## Finding the pressure that gives CaMg2Sb2 (P-3m1) a target maximum zone-centre phonon frequency without LO shift

At which pressure does the maximum zone-centre phonon frequency without LO shift of CaMg2Sb2 (P-3m1) come to 249.41 cm⁻¹, within 0.70 cm⁻¹? To answer this, PBEsol calculations are run in VASP 6.6.1 at several settings. Calculations are possible at 0, 1, 2 and 3 GPa. Settings in between these values are not covered.

A first run is made at 0 GPa. It gives 244.17 cm⁻¹. Because the first run was made at an extreme setting and came out too low, every remaining choice lies on one side of it. The workflow therefore moves to 1 GPa, and this run returns 249.46 cm⁻¹. This result is within the tolerance, so the search ends here. Interpolating the results gives about 0.99 GPa as the setting where exactly 249.41 cm⁻¹ would be reached.